### The estimated Vickers hardness of crystals of three elements: locating a crystal with a wanted value

The task is to find which of 15 crystals of three elements has an estimated Vickers hardness of 12.34 GPa, within 0.70 GPa. For this, the estimated Vickers hardness of one candidate after another is calculated with PBEsol, using the unnamed plane-wave code.

Before the search is started, the known values of bulk modulus for the candidates are listed, taken from earlier calculations.

```
candidate  structure  bulk modulus (GPa)
Ga3In2N5          C2              164.52
Si3Ge3N8        R-3m              272.64
Si5GeN8          I-4              250.13
Ga3In5Sb8      I-4m2               45.17
Al3As2P       Cmc2_1               77.00
Si2SnN4           Pm              145.49
GaIn2Sb3        Imm2               45.29
GaBSb2          P3m1               69.10
Ga2AsP          P3m1               76.93
In2AsP         I-42d               60.77
Si14GeSn       P-42m               87.38
Ge2SiN4           Cc              216.34
Al5B3N8           Pm              239.46
AlInAs2        P-4m2               63.66
AlInAs2        I-42d               63.82
```

For crystals of three elements, the bulk modulus and the estimated Vickers hardness have mostly risen together in earlier results: a higher bulk modulus went with a higher estimated Vickers hardness. The next candidate is chosen on this basis.

A value of 4.42 GPa is obtained for In2AsP, the first candidate. The result lies below the target. For this reason Si2SnN4 is taken next, as its bulk modulus is higher (145.49 GPa). A value of 11.00 GPa is obtained. The next candidate is chosen with a straight line through the last two results, which meets the target at a bulk modulus of about 162.74 GPa. This is closest to Ga3In2N5 (164.52 GPa), which gives 12.07 GPa. The crystal that was sought has thus been found.